Screening crystals that contain hafnium for a given density

This section identifies which of 12 crystals that contain hafnium reaches a density of 7.681 g/cm³ to within 0.100 g/cm³. Each candidate is calculated in turn with PBE in SIESTA. The mean atomic mass of each candidate is already known and is listed below.

\begin{tabular}{lr}
\hline
candidate & mean atomic mass (u) \\
\hline
Zr7HfN8 (C2/m) & 58.07 \\
HfTi3Si3Ge (Pm) & 59.87 \\
MgHf2ZnO6 (R3) & 54.27 \\
ZrHfCo4Si2Ge2 (Amm2) & 70.69 \\
YHfCoNi (Pmc2\_1) & 96.26 \\
Zr3HfSi4 (Pm) & 70.56 \\
ZrHfN2 (P4/mmm) & 74.43 \\
ZrHf2TiO8 (P2) & 52.01 \\
HfTiO4 (R-3m) & 48.39 \\
Mg2HfGeO6 (Cm) & 39.57 \\
HfSi2GeSn2N8 (Pm) & 46.91 \\
Hf3NbO8 (P-4m2) & 63.03 \\
\hline
\end{tabular}

Earlier results for crystals that contain hafnium show that those with a higher mean atomic mass mostly have a higher density. This guides the choice of candidates.

We start with ZrHfCo4Si2Ge2, which gives 8.270 g/cm³.

Being above the target, the result calls for a lower mean atomic mass. The next candidate, Hf3NbO8 at 63.03 u, gives 9.317 g/cm³.

The value for Hf3NbO8 lies further from the target than expected from the mean atomic mass. This shows that the mean atomic mass is not all that counts. The search proceeds. Since the result exceeds the target, the next candidate has a lower mean atomic mass. This is HfSi2GeSn2N8 (46.91 u), which gives 5.449 g/cm³.

From the last two results, a linear estimate suggests a mean atomic mass of about 56.21 u. Among the remaining crystals, Zr7HfN8 (58.07 u) is closest, and its value is 7.938 g/cm³.

Drawing a straight line through the last two points gives a mean atomic mass of about 56.92 u for the target. MgHf2ZnO6, with 54.27 u, is the nearest of those left and gives 7.625 g/cm³.

The search is thus complete after five runs, with this crystal as the result.